Question: at which biaxial strain in the (0001) plane does the volume per atom of CaPd5 (P6/mmm) reach 17.859 Å³, within 0.040 Å³? The answer is obtained from PBEsol calculations in the unnamed plane-wave code. Calculations are available only at -1.6, -0.8, 0, +0.8 and +1.6 %.

An initial calculation at 0 % gives 17.493 Å³.

The result is too low. The next setting, +0.8 %, was taken on the side indicated by the fact that stretching a crystal usually gives it more volume. It gave 17.672 Å³.

A straight line through the last two runs reaches the target at about +1.64 %. The nearest available setting is +1.6 %, which gives 17.854 Å³.

The deviation from the target 17.859 Å³ is within the tolerance, so the search stops here.